In this exercise, the pressure is varied until the density of SiGe5 (P3m1) equals 4.657 g/cm³ within 0.005 g/cm³. The values are calculated with PBE using VASP. Calculations are available only at the following settings: 0, 0.5, 1 and 1.5 GPa.

A first calculation at 1.5 GPa gives a value of 4.728 g/cm³. As the value found so far is too high and pressure raises the density, the search continues with 1 GPa. The result at this setting is 4.694 g/cm³. A linear estimate from the last two results places the target near 0.46 GPa. We therefore run at 0.5 GPa, the nearest setting available, and obtain 4.657 g/cm³. The result is within the tolerance, so the target of 4.657 g/cm³ is met and no further runs are needed.